This experiment determines, with GFN1-xTB in tblite, the pressure at which Al2AsP (Cm) has a lattice parameter b within 0.005 Å of 3.935 Å. Only the settings 0, 1.5, 3 and 6 GPa are available for the calculations.

Starting at 6 GPa, the calculation yields 3.840 Å. At this stage the result is too low, and pressure usually shortens the lattice parameters. Setting 3 GPa is therefore run next. It gives 3.882 Å. A straight line through the last two runs reaches the target at about -0.8 GPa. The nearest available setting is 0 GPa, which gives 3.933 Å. The result agrees with the target of 3.935 Å to within the tolerance, so the search is complete after three runs.